At what biaxial strain in the (0001) plane does the volume per atom of SiGe9 (R3m) come to 22.09 Å³, within 0.03 Å³? Calculations with PBEsol in VASP 6.6.1 answer this. The runs are restricted to -1.5, -1, -0.5 and 0 %.

Initially, at -1.5 %, the value is 21.92 Å³. The value so far is too low. Since stretching a crystal usually gives it more volume, the next run uses -0.5 %, which gives 22.28 Å³. A straight line through the last two runs reaches the target at about -1.03 %, and the nearest available setting, -1 %, gives 22.10 Å³. As this lies within the tolerance, no further runs are needed. The search took three runs.